The candidates are 11 crystals that contain tantalum. The goal is a formation energy of -0.51 eV/atom, within 0.05 eV/atom. We calculate the formation energy of one candidate after another, with optB86b-vdW in VASP 6.6.1. The mean atomic mass of each candidate is already known:

```
candidate           mean atomic mass (u)
TaWMoAs3 (P3m1)                    114.3
TaAg2Pt2 (Cm)                      157.4
TiTa2N3 (Amm2)                      75.3
TiTaNbAl5 (P4/mmm)                  57.1
Ta5NbC3 (P31m)                     114.9
TaN (wurtzite)                      97.5
TaN (NiAs type)                     97.5
TaN (P-62m)                         97.5
TaAlFe2 (Heusler)                   79.9
TaAl (WC type)                     104.0
Ta2CoRu (P4/mmm)                   130.5
```

We choose by mean atomic mass. For crystals that contain tantalum, a higher mean atomic mass has mostly gone with a higher formation energy. The calculation for TaAl comes first. It gives a formation energy of -0.18 eV/atom. The result is above the target. We pick a crystal with a lower mean atomic mass. This is TaAlFe2, at 79.9 u. It gives -0.50 eV/atom. So this is the crystal we wanted. It meets -0.51 eV/atom.